Using SevenNet-l3i5 in SevenNet, the density was computed candidate by candidate to find, among 15 crystals of space group Fm-3m, one at 6.81 g/cm³ within 0.20 g/cm³. Each candidate is listed below together with its known mean atomic mass.

| candidate | mean atomic mass (u) |
|---|---|
| In6PtGe2O9 | 65 |
| Sr2TiSnO6 | 44 |
| HfVF6 | 43 |
| Sr2TiGeO6 | 39 |
| LaScAl2O6 | 33 |
| ZrTiPb2O6 | 65 |
| SnAsO3 | 48 |
| MnFeCo6 | 58 |
| Na3Sb | 48 |
| K2TiAgF6 | 35 |
| BaTi2SnO6 | 45 |
| BaSrZr2O6 | 50 |
| PbAsO3 | 66 |
| Rb3SbBr6 | 86 |
| Sr2TiPbO6 | 53 |

Candidates were chosen according to earlier findings for crystals of space group Fm-3m, in which a higher mean atomic mass mostly accompanied a higher density. The first candidate was Sr2TiSnO6, with a calculated density of 5.56 g/cm³. This result was too low, so a crystal with a higher mean atomic mass was taken next: Sr2TiPbO6, with 53 u, gave 6.27 g/cm³. A straight line through the last two results placed the target at a mean atomic mass of about 60 u. Of the remaining candidates, MnFeCo6 came closest, with 58 u, and gave 8.78 g/cm³. The search terminated after three runs without identifying the wanted crystal. Its mean atomic mass was constrained by the results and the guiding rule to lie between 53 u and 58 u, yet the untried candidates all lay outside this range. The result closest to it was 6.27 g/cm³, obtained for Sr2TiPbO6.